Search over biaxial strain in the (10-10) plane for a wanted strain normal to the plane of ScAlO3 (R32)

What biaxial strain in the (10-10) plane brings the strain normal to the plane of ScAlO3 (R32) to -1.082 %, within 0.100 %? This was settled by calculations with LDA, using CP2K. No runs can be made at settings other than -1.5, -0.75, +0.75 and +1.5 %.

The first run, at -0.75 %, gave 0.594 %.
Because the result so far was too high and a crystal that is stretched in a plane usually gets thinner across it, +0.75 % was chosen next. It gave -0.573 %.
A linear estimate from the last two runs puts the target at about +1.40 %, so the nearest setting available, +1.5 %, was used next. It gave -1.121 %.
The target of -1.082 % is met within the tolerance, so no further runs were needed.